We sought the biaxial strain in the (11-20) plane at which the volume per atom of MgCdTeS (R3m) reached 29.433 Å³ to within 0.030 Å³, using PBE calculations in VASP. The available runs covered -1, -0.5, 0, +0.5 and +1 % and no other settings.

We started at +1 %, which gave 29.784 Å³.

The result so far was too high. It is known that stretching a crystal usually gives it more volume, so 0 % was chosen next and gave 29.438 Å³. That met the target. The final setting was 0 %, giving 29.438 Å³, after two runs.